At which pressure does the density of LaAl2BiO6 (P4_2/mcm) reach 8.04 g/cm³, within 0.03 g/cm³? This section answers the question with PET-OMAD-S calculations in UPET 0.3.1. Calculations are available only at 0, 4, 8, 12 and 16 GPa.

Beginning at 0 GPa, the calculation returns 7.64 g/cm³.

So far the value is too low. It is known that pressure raises the density. The next run accordingly used 4 GPa and obtained 7.80 g/cm³.

The direction was right, but the step fell short, so the search proceeds to 12 GPa. The result is 8.10 g/cm³.

The runs at 4 GPa and 12 GPa fall on either side of the target. A run at 8 GPa, between the two, gives 7.96 g/cm³.

Between 8 GPa and 12 GPa no further setting is available, and neither of their results lies within the tolerance of the target value. The target, 8.04 g/cm³, would be reached at about 10.3 GPa on a straight line between them. The closest result is that of 12 GPa, 8.10 g/cm³.

For reference, the runs described above are listed below in the sequence in which they were made.

```
pressure (GPa)  density (g/cm³)
0                          7.64
4                          7.80
12                         8.10
8                          7.96
```